I want the biaxial strain in the (001) plane that brings the volume per atom of HfN (rock salt) to 11.508 Å³, within 0.010 Å³, and I find it through PBEsol calculations in CP2K. Only the following settings can be used for a run: 0, +0.5, +1 and +1.5 %.

The first run, at 0 %, gives 11.317 Å³. At this point the result was too low. It is known that stretching a crystal usually gives it more volume, so the next run used +0.5 % and gave 11.409 Å³. The straight line through the last two results crosses the target at about +1.04 %. At the nearest setting, +1 %, I get 11.503 Å³. With that, the target is met and no further runs are needed.